The task is to find the pressure at which Ca2GeSnF8 (P4mm) has a volume per atom of 13.33 Å³. A deviation of 0.05 Å³ is allowed. Each run uses r2SCAN+rVV10 in VASP. Settings in between cannot be run. The allowed settings are 0, 1, 2, 3 and 4 GPa.

At 0 GPa, the first run gives 13.70 Å³.

The last result was too high. The next step follows from the fact that pressure lowers the volume per atom. We therefore try 2 GPa. The run gives 13.13 Å³.

A straight line through the last two runs reaches the target at about 1.3 GPa. The nearest available setting is 1 GPa. It gives 13.36 Å³.

The search ends here. At 1 GPa the value is 13.36 Å³, which meets the target of 13.33 Å³. It took three runs.

Here are all of these runs in one table. The first row is the earliest run.

```
pressure (GPa)  volume per atom (Å³)
0                              13.70
2                              13.13
1                              13.36
```